Which of 8 films that contain arsenic has a minimum direct gap of 1.87 eV, within 0.05 eV? The minimum direct gap is calculated with r2SCAN in VASP, one candidate at a time. For each candidate, the mean nearest-neighbour distance is already known from earlier calculations and is given below.

```
candidate         crystal structure   film  mean nearest-neighbour distance (Å)
Ga2In3As5(11-20)                R3m  6.3 Å                                 2.52
Ga2BAs3(11-20)                 P3m1  7.7 Å                                 2.24
Al5SbAs2P2(010)                Imm2  4.0 Å                                 2.36
Al4AsP3(010)                     Cm  7.9 Å                                 2.34
SrAl2GaAs(11-20)               P3m1  8.5 Å                                 2.65
GaAs(001)                      Pa-3  6.9 Å                                 2.42
Al2InBi2As(010)                  Cm  6.7 Å                                 2.59
In4AsP3(010)                     Cm  8.4 Å                                 2.53
```

Since earlier results for films that contain arsenic show that those with a larger mean nearest-neighbour distance mostly have a smaller minimum direct gap, the mean nearest-neighbour distance of each candidate offered a guide to where its minimum direct gap would lie.

1. For the first candidate, In4AsP3(010), the calculated minimum direct gap is 1.73 eV.
2. The result is too low. Turning to a smaller mean nearest-neighbour distance, the next candidate is Ga2In3As5(11-20) (2.52 Å), which gives 0.97 eV.
3. Against the rule of thumb, Ga2In3As5(11-20) took the result further from the target. The mean nearest-neighbour distance is therefore not all that matters, and the search proceeds. With the value too low, a candidate with a smaller mean nearest-neighbour distance follows. Al4AsP3(010), whose mean nearest-neighbour distance is 2.34 Å, gives 1.87 eV.

With this, the search has found the crystal it was looking for after three runs.